# Matching a wanted volume per atom within crystals that contain zinc

The 11 crystals that contain zinc are searched for a volume per atom of 17.77 Å³, within 0.50 Å³, by calculating one candidate at a time with PBE in SIESTA. The table gives the mean atomic mass, already known, for every candidate.

| candidate | mean atomic mass (u) |
|---|---|
| Zn4Ag3Pd (R-3m) | 86.44 |
| Zn2SnO4 (Pbam) | 44.78 |
| Mg3ZnO4 (Pm-3m) | 25.29 |
| Ti2ZnSn (Pmmm) | 69.96 |
| MgZn2Cu (Heusler) | 54.65 |
| Zn3CdO4 (Amm2) | 46.57 |
| Zn3CdSe4 (P3m1) | 78.05 |
| ZnInNiSb (P3m1) | 90.16 |
| CaZn2Sb2 (P-3m1) | 82.87 |
| ZnIn2Ge (Cmcm) | 91.91 |
| ZnIn2O4 (spinel) | 51.29 |

The choice is guided by earlier results for crystals that contain zinc: where the mean atomic mass is higher, the volume per atom is mostly larger as well. Starting with MgZn2Cu gives 14.62 Å³. This is too low, so a crystal with a higher mean atomic mass comes next: Ti2ZnSn, with 69.96 u. It gives 17.60 Å³. With the result inside the tolerance of the target, this crystal is the one sought. The search took two runs.